This page follows a search among 13 crystals that contain niobium for a density of states near the Fermi level of 0.21 states/eV per atom, within 0.02 states/eV per atom. Each candidate gets its own PBEsol calculation in VASP. The table below lists the mean nearest-neighbour distance of each candidate from earlier calculations.

| candidate | mean nearest-neighbour distance (Å) |
|---|---|
| NbSiC2 (P-3m1) | 2.011 |
| HfNbSi (Ima2) | 2.645 |
| ZrNb3C2 (Cm) | 2.189 |
| HfTaNbN3 (Imm2) | 2.181 |
| Ti5Nb (Pmm2) | 2.675 |
| NaLaTiNbO6 (F-43m) | 2.115 |
| ZrHfNb2Si4 (Pmmm) | 2.626 |
| NbGe2Sn (P-4m2) | 2.558 |
| Ti2NbMoN4 (P4/mmm) | 2.115 |
| NbWMo2 (P2/m) | 2.733 |
| TiNbCl6 (Fm-3m) | 2.371 |
| HfNbW2N4 (P3m1) | 2.152 |
| NbSi3Ge2C2 (P3m1) | 2.111 |

Earlier results for crystals that contain niobium suggest a rule of thumb. If the mean nearest-neighbour distance is larger, the density of states near the Fermi level is mostly higher as well, and this steers the search. We begin with HfNbW2N4 and obtain a density of states near the Fermi level of 0.46 states/eV per atom. The result is too high. Next comes NbSiC2, whose mean nearest-neighbour distance is smaller at 2.011 Å, and it yields 0.20 states/eV per atom. So this crystal is the one we look for, found after two runs.